## Tuning the minimum direct gap of SrSe (rock salt) by pressure

This study addressed the pressure required for a minimum direct gap of 2.49 eV in SrSe (rock salt), within 0.02 eV. The minimum direct gap was calculated with PBE+SOC using Elk 10.4.9. Prior to these calculations, the structures were relaxed with PBEsol. Only the settings 0, 2, 4 and 6 GPa were available for the calculations.

The search began at 0 GPa, which gave 2.61 eV. With the first result too high at an end of the available range, all remaining candidates lay on a single side. 2 GPa was tried next and gave 2.52 eV. The previous step moved toward the target without reaching it. A run further along, at 4 GPa, yielded 2.43 eV. No available setting met the target. The target of 2.49 eV lay between the results for 2 GPa and 4 GPa, which are neighbouring settings, but neither result fell within the tolerance. The closest was 2 GPa, with 2.52 eV. Linear interpolation between the two results placed the target at about 2.7 GPa.